# Finding a crystal with a given effective hole mass among crystals that contain molybdenum

The task: among 12 crystals that contain molybdenum, find one with an effective hole mass of 0.887 mₑ, give or take 0.010 mₑ. Each candidate is calculated separately with r2SCAN+rVV10, using VASP. Keep in mind that the geometries come from an earlier relaxation with PBE+D3(BJ).

We start from the band gap of the candidates, which earlier calculations provide:

```json
[
  {"candidate": "WMoTeSe3 (Pmn2_1)", "band gap (eV)": 0.79},
  {"candidate": "W3MoTe2Se4S2 (Pm)", "band gap (eV)": 0.73},
  {"candidate": "MoTeSe (R3m)", "band gap (eV)": 0.65},
  {"candidate": "Mo4SeS7 (Cm)", "band gap (eV)": 0.83},
  {"candidate": "WMoSe4 (Pmma)", "band gap (eV)": 0.86},
  {"candidate": "W3MoTe3Se4S (Pm)", "band gap (eV)": 0.75},
  {"candidate": "WMoTe2Se2 (P3m1)", "band gap (eV)": 0.70},
  {"candidate": "MoSeS (P6_3mc)", "band gap (eV)": 0.77},
  {"candidate": "W3MoSe8 (Imm2)", "band gap (eV)": 0.92},
  {"candidate": "WMoSe3S (Cm)", "band gap (eV)": 0.86},
  {"candidate": "Mo2TeSeS2 (Pm)", "band gap (eV)": 0.66},
  {"candidate": "W2MoSe2S4 (Cm)", "band gap (eV)": 0.89}
]
```

This trend holds for crystals that contain molybdenum in earlier results: a larger band gap mostly comes with a smaller effective hole mass. It helps us decide which candidate to try. We start with W2MoSe2S4, which gives 0.666 mₑ. This is too low, so a crystal with a smaller band gap is chosen next: W3MoTe2Se4S2, with a band gap of 0.73 eV. It gives 0.883 mₑ. That matches the target of 0.887 mₑ, so the search ends with this crystal.